# GaSb (P4/mmm): pressure required for a target Fermi velocity

Calculations with PBEsol in VASP determine at which pressure the Fermi velocity of GaSb (P4/mmm) reaches 11.64 ×10⁵ m/s within 0.07 ×10⁵ m/s. Runs exist for 0, 1.5, 3 and 6 GPa and for no other setting.

The calculation at 6 GPa comes first and gives 12.28 ×10⁵ m/s. The value from the first run, made at an extreme setting, exceeds the target. The search therefore moves to the settings on one side, starting with 3 GPa, which gives 11.61 ×10⁵ m/s. This lies within tolerance, so the search stops after two runs.